Looking among 14 crystals of space group P6_3/mmc for a transverse speed of sound of 1.78 km/s within 0.10 km/s. Transverse speed of sound is calculated for one candidate at a time, with PBEsol in the unnamed plane-wave code.

The table gives the mean nearest-neighbour distance of each candidate, taken from earlier calculations.

| candidate | mean nearest-neighbour distance (Å) |
|---|---|
| Ba3BPO3 | 2.1287 |
| Ta2Al3Ir | 2.6210 |
| TiAlMo2C2 | 2.2178 |
| Pt2Sn3 | 2.7217 |
| Ag | 2.8536 |
| Hf2AsP | 2.5885 |
| InTlS2 | 2.7651 |
| TiRe2 | 2.6621 |
| Au | 2.8687 |
| Zr2AlC | 2.4672 |
| Ti2Zn | 2.6186 |
| Y | 3.5028 |
| V2InN | 2.2153 |
| Zr2TlC | 2.5048 |

For crystals of space group P6_3/mmc, earlier results link a larger mean nearest-neighbour distance mostly to a lower transverse speed of sound, which guides the next choice.

1. The first candidate, InTlS2, gives 1.92 km/s.
2. To bring the result down, Au was tried, having a larger mean nearest-neighbour distance of 2.8687 Å. It gives 1.18 km/s.
3. The value lies below the target, and a candidate with a smaller mean nearest-neighbour distance is taken: Ag (2.8536 Å), which gives 1.82 km/s.

That meets the target. The search ends with this crystal after three runs.